# Which of the crystals that contain iron has the wanted maximum atomic spin moment?

The goal is a maximum atomic spin moment of 3.76 μB, within 0.06 μB. There are 12 crystals that contain iron to choose from, and each is calculated with r2SCAN in VASP only when needed. For each candidate, the mean nearest-neighbour distance was obtained in earlier calculations. The values are collected here.

```json
[
  {"candidate": "FePO4", "structure": "Cmcm", "mean nearest-neighbour distance (Å)": 1.5956},
  {"candidate": "SrYFe2O5", "structure": "P4/mmm", "mean nearest-neighbour distance (Å)": 2.0986},
  {"candidate": "Fe3NiPdPt", "structure": "P4mm", "mean nearest-neighbour distance (Å)": 2.5169},
  {"candidate": "Fe4Ni", "structure": "Fmmm", "mean nearest-neighbour distance (Å)": 2.4427},
  {"candidate": "ThFe2H2", "structure": "P6/mmm", "mean nearest-neighbour distance (Å)": 2.0340},
  {"candidate": "FeF3", "structure": "ReO3 type", "mean nearest-neighbour distance (Å)": 1.9290},
  {"candidate": "Mn4Fe8CoNi3", "structure": "I4mm", "mean nearest-neighbour distance (Å)": 2.4709},
  {"candidate": "Fe2CoNi4Pd", "structure": "P4/mmm", "mean nearest-neighbour distance (Å)": 2.5031},
  {"candidate": "FeF2", "structure": "P4_2/mnm", "mean nearest-neighbour distance (Å)": 1.9761},
  {"candidate": "Fe3PO7", "structure": "R3m", "mean nearest-neighbour distance (Å)": 1.7371},
  {"candidate": "Fe3Pd3Pt2", "structure": "P-4m2", "mean nearest-neighbour distance (Å)": 2.6940},
  {"candidate": "FeCoNi2", "structure": "Pm", "mean nearest-neighbour distance (Å)": 2.4429}
]
```

Among crystals that contain iron, earlier results show that a larger mean nearest-neighbour distance mostly goes with a smaller maximum atomic spin moment. We use this to choose the next candidate.

1. The first candidate is Fe2CoNi4Pd, with a maximum atomic spin moment of 3.17 μB.
2. That is too low, so the next candidate should have a smaller mean nearest-neighbour distance: SrYFe2O5, with 2.0986 Å. It gives 3.79 μB.

This crystal matches the target of 3.76 μB within the tolerance, so it is the one we were looking for.